Using r2SCAN in the unnamed plane-wave code, the effective electron mass of 13 crystals that contain tin is calculated one candidate at a time until one lies within 0.010 mₑ of 0.468 mₑ.

Values of the band gap for all candidates were available from earlier calculations and are collected below.

```
candidate,structure,band gap (eV)
SiSn2PbO8,P2,1.5
GaAgSnS4,I-4,1.9
SiGe3Sn2N8,Cm,1.6
SiGe4SnN8,Pm,2.4
Ca3SnSe4,Pmmm,1.4
Sr2ZrSnO6,P4/mmm,3.4
Sn4Se7S,C2,1.8
SnSiO4,P2,2.9
Ca2TiSnO6,Pmm2,3.4
CaMgSn2O6,R3,3.5
Mg4Si3SnN8,P3m1,1.3
SnSiO4,F-43m,3.8
CsTlSnCl6,F-43m,3.1
```

For crystals that contain tin, earlier results indicate that the effective electron mass is mostly larger where the band gap is larger. The choice of candidates follows this.

1. The first candidate is GaAgSnS4, with an effective electron mass of 0.253 mₑ.
2. The result falls short of the target. The next candidate therefore has a larger band gap: SnSiO4 (P2) (2.9 eV), which gives 0.487 mₑ.
3. Being above the target, this calls for a smaller band gap. SiGe4SnN8, at 2.4 eV, gives 0.270 mₑ.

After three runs, the search was closed without finding the sought crystal. The results indicate that a match requires band gap from 2.4 eV to 2.9 eV. None of the candidates not yet computed lies within these bounds. The best result was 0.487 mₑ, obtained for SnSiO4 (P2).